Calculations with MACE-MPA-0+D3(BJ), run in MACE 0.3.16, were set up to find the strain along [001] under uniaxial stress at which the transverse strain of MgZn2SnO4 (P-42m) reached -0.3 %, give or take 0.1 %. Only a fixed set of settings was available for the simulations: -1.6, -0.8, +0.8 and +1.6 %.

The search began at +1.6 %, which gave -0.7 %.

The value so far was too low. Since a crystal that is stretched in one direction usually shrinks across it, the next run used -0.8 %, which gave 0.3 %.

Drawing a straight line through the two latest results suggested about +0.64 %. The nearest setting, +0.8 %, gave -0.3 %.

This matched -0.3 % closely enough, and the search was complete.